Among 13 crystals that contain silver, we look for a density of 10.004 g/cm³ within 0.200 g/cm³, calculating one candidate after another with PBEsol in SIESTA. The following table gives the known mean atomic mass for all candidates.

```json
[
  {"candidate": "SrMnAgAs2", "structure": "I-4m2", "mean atomic mass (u)": 80},
  {"candidate": "AgSnBO4", "structure": "I-4", "mean atomic mass (u)": 43},
  {"candidate": "CaAg", "structure": "Cmcm", "mean atomic mass (u)": 74},
  {"candidate": "NiAgAsCl", "structure": "R3m", "mean atomic mass (u)": 69},
  {"candidate": "Ag6SiSb", "structure": "Pmm2", "mean atomic mass (u)": 100},
  {"candidate": "In2Ag2TeSe3", "structure": "Fmm2", "mean atomic mass (u)": 101},
  {"candidate": "Ag3Sn", "structure": "Pmmn", "mean atomic mass (u)": 111},
  {"candidate": "CoCu4Ag", "structure": "Cm", "mean atomic mass (u)": 70},
  {"candidate": "Zr4CoAg", "structure": "I422", "mean atomic mass (u)": 89},
  {"candidate": "NbAg", "structure": "CsCl type", "mean atomic mass (u)": 100},
  {"candidate": "Al2CoAg", "structure": "P4/mmm", "mean atomic mass (u)": 55},
  {"candidate": "AgPt5", "structure": "P4/mmm", "mean atomic mass (u)": 181},
  {"candidate": "Cu2AgSn", "structure": "Pmn2_1", "mean atomic mass (u)": 88}
]
```

In earlier results for crystals that contain silver, the mean atomic mass and the density mostly rose together, with a higher mean atomic mass matching a higher density. This informs which candidate comes next.

Starting with Cu2AgSn, we obtain 9.424 g/cm³. This is too low, so the next candidate has a higher mean atomic mass: Zr4CoAg, with 89 u. It gives 7.712 g/cm³. Against the rule of thumb, Zr4CoAg took the value further from the target. The mean atomic mass alone does not decide the outcome, and we go on. Since the value is below the target, we turn to Ag3Sn, with a higher mean atomic mass of 111 u. It returns 9.926 g/cm³. This crystal falls within the tolerance and is therefore the match. The search took three runs.